One at a time, 15 crystals that contain iron are calculated with PET-OMat-S in UPET 0.3.1 until one reaches a mean nearest-neighbour distance of 2.496 Å, within 0.020 Å.

For guidance, the mean atomic mass of each candidate is given here.

```
candidate	structure	mean atomic mass (u)
Fe2CoNiB2	Cm	41.82
HfMn3Fe3SiGe5	P2	69.39
Fe8Te6SeS	Amm2	82.71
MnFe2Ni2Pt3	Pmmm	108.66
AlFeAu2O4	R-3m	67.60
Al5FeCu4	P4/mmm	44.49
FeCoSi2	P2_1	42.74
Fe3NiPdPt	Pmm2	87.95
SrLaFe2O5	P4/mmm	46.47
FeTeS	Pmn2_1	71.83
Fe2Co3Cu3	P4mm	59.89
FeSi	C2/m	41.97
MnAlFe2	Heusler	48.40
Li3FeNi3O8	R-3m	25.38
Ti2FeCo	Heusler	52.63
```

Among crystals that contain iron, earlier results link a higher mean atomic mass to a larger mean nearest-neighbour distance in most cases. The search uses this.

The search starts with MnAlFe2, which gives 2.460 Å. Since the result lies below the target, Fe2Co3Cu3 comes next, with a higher mean atomic mass of 59.89 u. Its value is 2.476 Å. This crystal fits the target, and no further candidates are needed.